### Which pressure gives Ti2ZnSn (Pmmm) the wanted mean nearest-neighbour distance

I looked for the pressure that brings the mean nearest-neighbour distance of Ti2ZnSn (Pmmm) to 2.7937 Å, within 0.0030 Å, using PET-OMat-S in UPET 0.3.1 and trying one setting after another. Bear in mind that the calculations can be set up at 0, 1.5, 3, 4.5 and 6 GPa and at no other settings.

I started at 6 GPa and got 2.7734 Å. The value so far was too low, and since pressure usually brings the atoms closer together, the next setting had to lie on the side that corrects this. I chose 3 GPa, which gave 2.7985 Å. The results at 3 GPa and 6 GPa lie on either side of the target, so I ran 4.5 GPa, which sits between them. It came out at 2.7856 Å. No setting reached the target in the end. 3 GPa and 4.5 GPa are neighbours among the available settings, and 2.7937 Å lies between their results, yet neither result falls within the tolerance. The closer of the two is 3 GPa, with 2.7985 Å, and a straight line between them reaches the target at about 3.6 GPa.